**Finding a crystal with a given band gap among crystals that contain bromine**

Which of 8 crystals that contain bromine has a band gap of 3.5 eV, within 0.2 eV? The band gap is calculated for one candidate at a time with HSE06 in Quantum ESPRESSO. The structures used here are not relaxed with the same method. They were relaxed earlier with PBE+D3(BJ). The mean atomic mass is known for all candidates and is given below.

\begin{tabular}{lrr}
\hline
candidate & structure & mean atomic mass (u) \\
\hline
ScNbP2Br2 & Pm & 59.9 \\
Zr2I3Br3 & Pm & 100.4 \\
LuScBr2O2 & P4mm & 68.6 \\
Li2CuBr2Cl & P3m1 & 45.4 \\
ScAgBr4 & P2/m & 78.7 \\
CaHBr & P4/nmm & 40.3 \\
Ca2H2BrCl & P4mm & 32.9 \\
TiPBr & P3m1 & 52.9 \\
\hline
\end{tabular}

The choice is guided by earlier results for crystals that contain bromine. In these, the crystals with a higher mean atomic mass mostly have a smaller band gap. The first calculation is for TiPBr and gives 1.8 eV. To raise the result, we choose a lower mean atomic mass. The candidate Ca2H2BrCl (32.9 u) gives 5.2 eV. From the last two results, a straight line points to a mean atomic mass near 42.9 u. Li2CuBr2Cl is nearest among those left, with 45.4 u, and gives 4.0 eV. The search stops after three runs without a result. According to the results so far and the guiding rule, the mean atomic mass of the wanted crystal should lie between 45.4 u and 52.9 u. No candidate left untried lies within this interval. The closest value came from Li2CuBr2Cl: 4.0 eV.